Among 13 crystals with the rock-salt structure, a crystal with a minimum direct gap of 4.32 eV is sought, within a tolerance of 0.10 eV. Each candidate is calculated in turn, with HSE06 in Quantum ESPRESSO. The structures used here are those obtained from a relaxation with PBEsol.

The candidates and their known values of the mean atomic mass are listed below.

<table>
<tr><th>candidate</th><th>mean atomic mass (u)</th></tr>
<tr><td>NaCl</td><td>29.2</td></tr>
<tr><td>NaH</td><td>12.0</td></tr>
<tr><td>CaS</td><td>36.1</td></tr>
<tr><td>LiBr</td><td>43.4</td></tr>
<tr><td>SrS</td><td>59.8</td></tr>
<tr><td>ZnO</td><td>40.7</td></tr>
<tr><td>MgO</td><td>20.2</td></tr>
<tr><td>KH</td><td>20.1</td></tr>
<tr><td>CuCl</td><td>49.5</td></tr>
<tr><td>YN</td><td>51.5</td></tr>
<tr><td>KCl</td><td>37.3</td></tr>
<tr><td>BaS</td><td>84.7</td></tr>
<tr><td>LiCl</td><td>21.2</td></tr>
</table>

Among crystals with the rock-salt structure, a higher mean atomic mass has in earlier results mostly gone with a smaller minimum direct gap, and the selection is made accordingly.

For LiBr, the first candidate, the calculation gave 6.35 eV. Too high. Following the rule of thumb, SrS was chosen next for its higher mean atomic mass of 59.8 u, and it gave 3.92 eV. Drawing a straight line through the previous two results pointed to a mean atomic mass of about 57.1 u. Among those left, YN (51.5 u) was closest. Its result was 1.48 eV. The rule of thumb did not hold for YN, whose result lies further from the target. The mean atomic mass alone is not decisive, so the search proceeds. As the value is too low, the search moved to a lower mean atomic mass, choosing CuCl (49.5 u). The calculation gave 4.27 eV. The result matches the target of 4.32 eV, so this is the crystal that was looked for. The search took four runs.